Our question concerns NaAlSi (P4/nmm): which biaxial strain in the (110) plane yields a mean nearest-neighbour distance of 2.692 Å within 0.001 Å? We proceed by running LDA calculations in CP2K. Calculations are available only at -1, -0.5, 0 and +1 %, so the answer has to be one of these settings.

Starting at 0 %, we find 2.709 Å. Because stretching a crystal usually moves its atoms apart and the current value is too high, the search moves to -0.5 %. The result there is 2.700 Å. A linear estimate based on the last two results gives about -0.94 %. The closest setting available is -1 %, and there the result is 2.692 Å. That is close enough to 2.692 Å, and the search stops after three runs.

Here, in the order they were made, are all the runs discussed above.

| strain (%) | mean nearest-neighbour distance (Å) |
|---|---|
| 0 | 2.709 |
| -0.5 | 2.700 |
| -1 | 2.692 |